Among 14 crystals of two elements, we look for one with a maximum zone-centre phonon frequency without LO shift of 630 cm⁻¹, within 30 cm⁻¹, calculating the maximum zone-centre phonon frequency without LO shift with PBE in the unnamed code for one candidate at a time. The mean atomic mass of each candidate is already available, as the following table shows.

| candidate | structure | mean atomic mass (u) |
|---|---|---|
| Rb2Se | antifluorite | 83.3 |
| RuAs2 | Pnnm | 83.6 |
| GaSn | I-4m2 | 94.2 |
| SiO2 | C222_1 | 20.0 |
| SnP3 | R-3m | 52.9 |
| GeF2 | Pnma | 36.9 |
| RhSn | NiAs type | 110.8 |
| AlN | zinc blende | 20.5 |
| Si7C | R3 | 26.1 |
| SnO2 | P6_222 | 50.2 |
| HgF2 | fluorite | 79.5 |
| HfSi | Cmmm | 103.3 |
| MnPd | CsCl type | 80.7 |
| MnPt | CsCl type | 125.0 |

We are guided by earlier results for crystals of two elements, in which a higher mean atomic mass mostly came with a lower maximum zone-centre phonon frequency without LO shift. For SnP3, the first candidate, we obtain 391 cm⁻¹. To bring the result up, we pick a crystal with a lower mean atomic mass, namely Si7C (26.1 u), and obtain 657 cm⁻¹. This meets the target of 630 cm⁻¹ within the tolerance, so the search ends with this crystal.